Work function of films with (111) faces: search for a target value

The work function was to come to 4.867 eV, within 0.060 eV, for one of 15 films with (111) faces. The candidates were calculated singly with PBEsol in VASP. Each candidate's mean nearest-neighbour distance, known from previous calculations, is shown in the table below.

```
candidate        crystal structure                     film  mean nearest-neighbour distance (Å)
NiSi2(111)                       –  12 Å, Si at the surface                               2.3119
Ni3Sn(111)              Cu3Au type                    6.4 Å                               2.5247
VZn3(111)               Cu3Au type                    4.3 Å                               2.4974
Ni3Pt(111)              Cu3Au type                    4.2 Å                               2.4761
Ta(111)                          –  13 Å, Ta at the surface                               2.7369
CoSi2(111)                       –   9 Å, Si at the surface                               2.2864
In2Au(111)            antifluorite                    3.8 Å                               2.7819
GdPd3(111)              Cu3Au type                    4.7 Å                               2.7734
Ti2Ni(111)            antifluorite                   13.3 Å                               2.4805
Cu(111)                        fcc                    8.2 Å                               2.5011
MgAg3(111)              Cu3Au type                    7.1 Å                               2.8714
Mg3Sc(111)              Cu3Au type                    7.8 Å                               3.1353
AlAu6(111)                       –  13 Å, Al at the surface                               2.6733
Fe2Co3(111)                      –  10 Å, Fe at the surface                               2.4444
Mg15Al2Cd3(111)                  –  13 Å, Al at the surface                               3.0655
```

The candidates were ordered using earlier results for films with (111) faces: in those, a larger mean nearest-neighbour distance mostly meant a smaller work function.

For CoSi2(111), the first candidate, the work function came out as 5.216 eV.

This was too high, so a crystal with a larger mean nearest-neighbour distance came next: Fe2Co3(111), whose mean nearest-neighbour distance was 2.4444 Å. It gave 5.230 eV.

Against the rule of thumb, Fe2Co3(111) took the result further from the target. The mean nearest-neighbour distance was clearly not the only factor, and the search continued. Since the value exceeded the target, Ni3Sn(111), with its larger mean nearest-neighbour distance of 2.5247 Å, was taken next, giving 4.756 eV.

Drawing a straight line through the last two results gave a mean nearest-neighbour distance of about 2.5059 Å. Cu(111), at 2.5011 Å, was closest among those left and gave 4.893 eV.

This was the crystal that was sought, and the search stopped after four runs.